Searching crystals that contain boron for a crystal with a wanted formation energy

Which of 10 crystals that contain boron has a formation energy of -0.3441 eV/atom, within 0.0300 eV/atom? We calculate the formation energy one candidate at a time with r2SCAN+D3(BJ)-ATM in the unnamed code.

From earlier calculations, the candidates have the following values of mean nearest-neighbour distance.

| candidate | structure | mean nearest-neighbour distance (Å) |
|---|---|---|
| AlGaB10As2N10 | P1 | 1.531 |
| B3Sb2As | P3m1 | 2.168 |
| BP | R-3m | 1.862 |
| AlBPN | P3m1 | 1.768 |
| AlBPN | P-6m2 | 1.819 |
| InBPN | P3m1 | 1.816 |
| ScBN2 | R-3m | 1.976 |
| Ru2B3 | P6_3/mmc | 2.047 |
| Sc3Al3Ga2In3BN12 | P3 | 1.902 |
| Sc3Al3In5BN12 | P31m | 1.924 |

Among crystals that contain boron, a larger mean nearest-neighbour distance has mostly gone with a higher formation energy in earlier results. We use this to pick candidates.

Starting with BP, we obtain a formation energy of -0.3937 eV/atom. Since the value falls short, we try Sc3Al3Ga2In3BN12, whose mean nearest-neighbour distance is larger at 1.902 Å. It gives -0.9841 eV/atom. For Sc3Al3Ga2In3BN12, the value went the wrong way despite its mean nearest-neighbour distance, which shows that other factors matter too. The search goes on. Since the value falls short, we try B3Sb2As, whose mean nearest-neighbour distance is larger at 2.168 Å. It gives 0.2324 eV/atom. By a linear estimate the target lies at a mean nearest-neighbour distance of about 2.042 Å. Ru2B3 (2.047 Å) is the nearest candidate left and gives -0.3583 eV/atom. This crystal fits the search, and no further candidates need to be checked.